Problem: at which pressure does the minimum direct gap of LaGa2BiO6 (P4/mmm) reach 2.85 eV, within 0.01 eV? I answer this with PBE calculations in VASP 6.6.1. Runs are only possible at 0, 2.5, 5 and 10 GPa.

A first run at 0 GPa yields 2.72 eV. Starting from the extreme setting gave a value that is too low, so I move inward to 2.5 GPa. The result is 2.79 eV. I draw a straight line through the last two results. It meets the target near 4.6 GPa, so I run at 5 GPa, the closest setting, and get 2.85 eV. This is within the tolerance, so the search ends here after three runs.

I collect all of these runs in the following table, in the order in which I made them.

```
pressure (GPa),minimum direct gap (eV)
0,2.72
2.5,2.79
5,2.85
```